The task is to find, among 14 crystals that contain tantalum, a crystal whose formation energy is −2.014 eV/atom within 0.100 eV/atom. We use PBE in GPAW and calculate one candidate after the other. The table below lists the mean atomic mass of each candidate, which is already known.

```
candidate,mean atomic mass (u)
TaNb2Co8Mo (P3m1),77.85
TaNb3C2N2 (C2/m),63.96
TaV2SbO10 (Pm),40.33
TaC (P3m1),96.48
TaWSi2Ge2 (P4/mmm),94.37
Zr3TaSi2Ge2 (Pm),82.01
Ta2NbGe6 (C222),98.95
TaNO (P2_1/c),70.32
TaNb (Cmme),136.93
Na2Ta2P3Cl3 (Amm2),60.72
Ta4NbWC2N4 (Imm2),90.05
Ta2PtWSi3Ge (Pm),112.21
TaNbO5 (I4mm),50.55
KNaTaNbO6 (F-43m),43.19
```

For crystals that contain tantalum, a higher mean atomic mass mostly goes with a higher formation energy, according to earlier results. This helps us decide which candidate to try.

1. For Ta2PtWSi3Ge, our first candidate, the calculation gives −0.144 eV/atom.
2. Since we are above the target, we move to a lower mean atomic mass and try Na2Ta2P3Cl3, with a mean atomic mass of 60.72 u. This gives −0.548 eV/atom.
3. The result is above the target. We therefore pick a crystal with a lower mean atomic mass, TaV2SbO10 (40.33 u), and get −2.080 eV/atom.

The result is within the tolerance, and this crystal is the one the search was after.